Using VASP with PBE, we search for the biaxial strain in the (0001) plane at which the volume per atom of GaInSb2 (R3m) equals 32.292 Å³ within 0.070 Å³. Calculations can only be run at the following settings: -2.25, -1.5, -0.75 and 0 %.

Starting at 0 %, we obtain 33.270 Å³. The current value is too high, and stretching a crystal usually gives it more volume. This points towards −1.5 %, where the result is 32.528 Å³. A linear estimate from the last two runs puts the target at about −1.98 %. The nearest setting we can use is −2.25 %, giving 32.161 Å³. Although 32.292 Å³ falls between the results for −2.25 % and −1.5 %, neither is close enough, and there is no setting between them to try. We therefore report −2.25 %, at 32.161 Å³, as the closest. Interpolating linearly between the two suggests the target would be reached at about −1.98 %.